The task is to find, among 12 crystals that contain hafnium, a crystal with a formation energy of -0.59 eV/atom, within 0.08 eV/atom. The formation energy is computed for one candidate after another, using PBEsol in SIESTA 5.4.2. Earlier calculations provide one number per candidate, the mean nearest-neighbour distance. The table shows them.

| candidate | structure | mean nearest-neighbour distance (Å) |
|---|---|---|
| HfSn3Se2S6 | C2 | 2.570 |
| HfNi | Cmcm | 2.609 |
| ZrHfGe2O8 | P2 | 1.936 |
| Hf3N4 | C2/m | 2.139 |
| Zr3HfS8 | Cmmm | 2.621 |
| HfNbMo2N4 | P2/m | 2.194 |
| HfTiS4 | I-4 | 2.283 |
| Zr3HfN4 | P-6m2 | 2.272 |
| Hf4CN3 | Pm-3m | 2.264 |
| ZrHfH4 | C2/m | 2.033 |
| ZrHfTiNi3Sn3 | Cm | 2.566 |
| Zr2HfSiO8 | I-42m | 1.892 |

Earlier results for crystals that contain hafnium show a trend. Those with a larger mean nearest-neighbour distance mostly have a higher formation energy. We use this to guide the choice.

The first candidate is HfSn3Se2S6. Its formation energy comes out as -0.68 eV/atom.

We are below the target. We therefore move to a larger mean nearest-neighbour distance. The candidate HfNi has 2.609 Å and gives -0.51 eV/atom.

The tolerance is met. We have found the crystal after two runs.